The task is to find out at which biaxial strain in the (010) plane the volume per atom of Pt2SiGe (Pmn2_1) equals 15.52 Å³, within 0.02 Å³, using calculations with PBEsol in the unnamed code. For this question, the runs are limited to -1, 0, +1 and +2 %. Other settings cannot be computed here.

At +2 %, the first calculation gives 15.80 Å³.

Our result is too high, so we need to move the setting. We know that stretching a crystal usually gives it more volume. That points us to 0 %, which gives 15.53 Å³.

That is close enough to the target of 15.52 Å³, so the search stops here after two runs.